**Band gap of MgCN2 (R-3m) as a function of share of Mg replaced by Cd**

This section finds the share of Mg replaced by Cd giving MgCN2 (R-3m) a band gap of 2.886 eV, within 0.070 eV, using rVV10 calculations in Quantum ESPRESSO. Before the property calculations, each structure was relaxed with PBEsol. Calculations are available only at 0, 33.3, 66.7 and 100 %.

The first run, at 66.7 %, gives 2.323 eV. Since the result falls short of the target and one run cannot show the trend, 100 % is tried next. Result: 2.182 eV.

The last step moved away from the target. The next run is on the other side, at 33.3 %, and gives 2.849 eV. The result matches 2.886 eV within the tolerance. The search ends after three runs.